**Determination of the share of S replaced by Se required for a given density of CuAg2C3S3N3 (Cm)**

Calculations with PBEsol, carried out in the unnamed code, are used to find the share of S replaced by Se at which CuAg2C3S3N3 (Cm) has a density of 3.7 g/cm³, to within 0.1 g/cm³. At settings other than 0, 33.3, 66.7 and 100 %, no runs could be done.

Starting at 66.7 %, one obtains 3.5 g/cm³. This value is too low. Since a single run does not indicate in which direction to proceed, a second run is made at 100 %. It gives 3.7 g/cm³. This result is close enough to the target of 3.7 g/cm³, so the search stops here, after two runs in total.